Screening crystals of space group P-3m1 for a target mean nearest-neighbour distance

Which crystal should we pick? The candidates are 11 crystals of space group P-3m1. The goal is a mean nearest-neighbour distance of 2.6114 Å, within 0.0200 Å. We compute the mean nearest-neighbour distance of each candidate separately, with r2SCAN in the unnamed code. The mean atomic mass needs no new calculation. Here are the known values for all candidates.

| candidate | mean atomic mass (u) |
|---|---|
| Sc5InN6 | 35.30 |
| Ti3V3Al2C4 | 33.20 |
| Ti3Nb3Al2C4 | 43.69 |
| TiAgS2 | 54.96 |
| Ti2VC3 | 30.45 |
| YIn2N3 | 60.09 |
| AlCu2Ag | 65.49 |
| Y3Mg2Zn | 63.45 |
| Ru2W | 128.66 |
| Zr2GeO6 | 39.01 |
| Ga3Pt2 | 119.87 |

We can use a trend seen in crystals of space group P-3m1. Those with a higher mean atomic mass mostly have a larger mean nearest-neighbour distance.

1. Candidate one is Ga3Pt2, with a result of 2.5230 Å.
2. To bring the value up, the next candidate has a higher mean atomic mass: Ru2W (128.66 u). The result is 2.5987 Å.

That is our crystal. In total we made two runs.